### Screening crystals of space group C222 for a target density of states near the Fermi level

Among 8 crystals of space group C222, I'm looking for one whose density of states near the Fermi level comes to 0.389 states/eV per atom, within 0.005 states/eV per atom. Method: PBEsol in SIESTA 5.4.2, one candidate per run. These runs start from structures that PBE had already relaxed. Here is the known mean atomic mass for every candidate:

```
candidate  mean atomic mass (u)
AuPdSn8                     125
TiCr2Ge6                     65
Ta2WSi6                      79
Ti2CrSi6                     35
ZnNiSn8                     107
Ti2NbSi6                     40
Ta2NbSi6                     69
CuAuSn8                     121
```

Earlier results for crystals of space group C222 show that those with a higher mean atomic mass mostly have a higher density of states near the Fermi level as well. That guides which candidate to try. I started with AuPdSn8, which gives a density of states near the Fermi level of 0.412 states/eV per atom. That's too high, so next is a crystal with a lower mean atomic mass: ZnNiSn8, at 107 u. It gives 0.491 states/eV per atom. With ZnNiSn8, the result moved off target despite its mean atomic mass. The search goes on. To bring the result down, we pick a crystal with a lower mean atomic mass, namely TiCr2Ge6 (65 u), and obtain 0.387 states/eV per atom. So this crystal is the one, and no further candidates need checking.